Our target is a density of 6.64 g/cm³ for ZnCdHgTe3 (P3m1), within 0.01 g/cm³. We vary the biaxial strain in the (0001) plane and calculate each setting with PBEsol in VASP. At present the workflow accepts just the settings -3.6, -2.4, -1.2 and 0 %.

The first result is 6.54 g/cm³, at 0 %. The current value is too low, and stretching a crystal usually lowers its density. The next run therefore uses -2.4 % and returns 6.74 g/cm³. The last two runs define a straight line that meets the target at roughly -1.2 %. We take -1.2 %, the nearest available setting, and obtain 6.64 g/cm³. This lies within the tolerance, and the search closes after three runs.